**Screening crystals of space group R-3m that contain sulfur for a target maximum zone-centre phonon frequency without LO shift**

The search looked for a maximum zone-centre phonon frequency without LO shift of 243.90 cm⁻¹, within 10.00 cm⁻¹, among 11 crystals of space group R-3m that contain sulfur. Each candidate was calculated in turn in UPET at the PET-MAD-S 1.6 level. Below, the already known mean atomic mass is listed for every candidate.

```
candidate  mean atomic mass (u)
Pb5Te2S3                  138.7
Pb4SeS3                   125.5
PtSn3S8                    67.3
Ti3PtS8                    49.6
Al2CS                      24.5
In2CS                      68.4
NaLuS2                     65.5
Cd2SeS                     84.0
Tl2CS                     113.2
Ga2CS                      45.9
CdPbS2                     95.9
```

Earlier results for crystals of space group R-3m that contain sulfur showed that those with a higher mean atomic mass mostly had a lower maximum zone-centre phonon frequency without LO shift, and this guided the choice of candidates. For the first candidate, Tl2CS, the result was 339.32 cm⁻¹. Since the value exceeded the target, the next candidate was Pb5Te2S3, with a higher mean atomic mass of 138.7 u. Its result was 230.52 cm⁻¹. The straight line through the last two points reached the target at a mean atomic mass near 135.6 u. The next candidate was therefore Pb4SeS3, whose mean atomic mass is 125.5 u. It gave 238.48 cm⁻¹. As this crystal met the target of 243.90 cm⁻¹, it was taken as the result of the search.